Adjusting biaxial strain in the (001) plane to reach a target in-plane stress in ZnHg2Pd (Pmm2)

To find the biaxial strain in the (001) plane that gives ZnHg2Pd (Pmm2) an in-plane stress of −1.77 GPa (within 0.30 GPa), we ran a series of PBEsol calculations in VASP 6.6.1. For this question, the choice is limited to -3, -1.5, +1.5 and +3 %, since those are the only settings at which runs are possible.

Run 1 is at +1.5 % and yields 0.87 GPa.

The current value is too high, and more stretching needs more tensile stress. This points to −1.5 % as the next setting. The run gives −1.91 GPa.

This falls inside the tolerance, so no further runs are needed. In total the search took two runs.

Exactly −1.77 GPa corresponds, by interpolation between the runs, to about −1.35 %.